## Adjusting biaxial strain in the (110) plane to reach a target minimum direct gap in Si5Ge (I-4m2)

The aim is to find the biaxial strain in the (110) plane at which the minimum direct gap of Si5Ge (I-4m2) reaches 0.509 eV, within 0.008 eV, using PBE calculations in VASP 6.6.1. The available settings are -1.5, -1, -0.5 and 0 %, and runs at settings in between are not possible.

The first run, at -0.5 %, gives 0.562 eV. Since the value is too high and a single run gives no direction, -1 % is tried next, with a result of 0.506 eV. That is close enough to 0.509 eV, and the search stops after two runs. Exactly 0.509 eV would correspond to about -0.973 %, interpolated between the runs.